**Strain along [0001] under uniaxial stress as a control of the band gap in K2PdC2 (P-3m1)**

For K2PdC2 (P-3m1), we seek the strain along [0001] under uniaxial stress giving a band gap of 1.409 eV, with a tolerance of 0.010 eV, from PBE calculations carried out in VASP. Calculations are available only at -1.2, 0, +1.2 and +2.4 %.

Starting at 0 %, we obtain 1.383 eV. The value is too low. One run cannot indicate the direction, so we add a second run at -1.2 %, which gives 1.315 eV. The last step moved in the wrong direction, so the next run is at +1.2 %, on the other side. It gives 1.448 eV. Although 1.409 eV falls between the results for the adjacent settings 0 % and +1.2 %, neither lies within the tolerance. The closest result is 1.383 eV, from 0 %. A linear estimate between the two places the target at about +0.5 %.